### A hunt through films that contain tungsten for a given density of states near the Fermi level

The task: find, among 16 films that contain tungsten, a crystal whose density of states near the Fermi level comes within 0.04 states/eV per atom of 0.37 states/eV per atom. VASP 6.6.1 computes one candidate after the other with PBEsol. Each candidate's mean nearest-neighbour distance comes from earlier calculations and appears in the table below.

```
candidate	crystal structure	film	mean nearest-neighbour distance (Å)
RuWP2(010)	Pmn2_1	17.4 Å	2.414
NbWMo2(001)	–	10 Å, Nb at the surface	2.644
WMoB4(11-20)	R3m	7.5 Å	1.895
TaWN2(11-20)	P-6m2	5.8 Å	2.082
IrW(100)	Pmma	13.3 Å	2.656
W2Mo3(100)	C2/m	10.5 Å	2.649
TiW6(110)	C2/m	8.6 Å	2.608
WMo2(100)	Fmmm	6.3 Å	2.573
WPb2(0001)	P6_222	5.0 Å	2.794
HfWO4(100)	Cmmm	13.5 Å	1.968
TiTa2W2C5(110)	I4/mmm	4.4 Å	2.106
Ta2WMo(010)	Immm	6.9 Å	2.723
IrWO4(010)	Cmmm	10.0 Å	1.959
WMoO5(010)	Amm2	5.6 Å	1.856
WB2(10-10)	P6_3/mmc	10.1 Å	1.901
Rb2WCl6(111)	Fm-3m	22.7 Å	2.603
```

Earlier results for films that contain tungsten show that those with a larger mean nearest-neighbour distance mostly have a higher density of states near the Fermi level as well. This trend guides the choice of candidates.

The first candidate is Ta2WMo(010), and its density of states near the Fermi level comes out at 0.91 states/eV per atom. Too high. We turn to TiTa2W2C5(110), whose mean nearest-neighbour distance is smaller at 2.106 Å, and obtain 0.43 states/eV per atom. On a straight line, the target sits at a mean nearest-neighbour distance around 2.029 Å. We pick TaWN2(11-20), whose mean nearest-neighbour distance of 2.082 Å comes closest, and obtain 0.53 states/eV per atom. Against expectation, TaWN2(11-20) takes the result further from the target. The mean nearest-neighbour distance clearly does not settle everything, and the search goes on. To bring the value down, we try WB2(10-10), with a mean nearest-neighbour distance of 1.901 Å, which is smaller. It returns 0.22 states/eV per atom. Drawing a straight line through the latest two points, we expect the target at a mean nearest-neighbour distance of about 1.989 Å. HfWO4(100), with 1.968 Å, is the nearest choice and returns 0.36 states/eV per atom. This is the crystal the search is after, found after five runs.